For ZnCd5Te3Se3 (Cm), the question is at which share of Cd replaced by Hg the lattice parameter c reaches 10.574 Å, within 0.003 Å. Calculations with r2SCAN in VASP answer it one run at a time. The calculations can only be carried out at a fixed set of settings, namely 0, 20, 60, 80 and 100 %.

The first run, at 0 %, gives 10.526 Å.

The first run already used a setting at one end of the available range, and its result came out too low. That leaves only settings on one side to try, so the next run uses 60 %. It gives 10.566 Å.

A linear estimate from the last two runs puts the target near 72 %. The nearest setting we can use is 80 %, and it yields 10.576 Å.

The value now falls within the accepted range around the target, so the search is complete after three runs.